For Zr2SN2 (P-3m1), which biaxial strain in the (0001) plane brings the longitudinal speed of sound to 7.18 km/s? We accept a result within 0.02 km/s. Calculations are done with PBEsol, using Quantum ESPRESSO 7.5. The setting is limited to a fixed set. It can take -1, 0, +1 and +2 %, and nothing in between.

First run: +1 %. Result: 6.95 km/s. This is too low. One run does not show which way to go. So a second run is made at -1 %. It gives 7.18 km/s. The result lies within the tolerance, so the search is over.